**Adjusting thickness of a film with (010) faces to reach a target band gap in SiGeO4 (P2_1/c)**

Target for this search: a band gap of 2.963 eV for SiGeO4 (P2_1/c), within 0.020 eV, set by choosing the thickness of a film with (010) faces. The runs are done with PBEsol in SIESTA. The crystal structures used here had been relaxed beforehand with PBE. At present, the calculations can be carried out at 4.4, 6.6, 8.7 and 10.9 Å only.

The search begins at 8.7 Å, which gives 2.631 eV. Next comes 10.9 Å, because the value is too low and one run alone does not tell which way to go. This gives 2.575 eV. Wrong direction. Turning to the other side, 6.6 Å gives 2.732 eV. Next comes 4.4 Å, further along the same direction, because the last step was too small. The result is 2.961 eV. The search is complete after four runs, since the value meets the tolerance.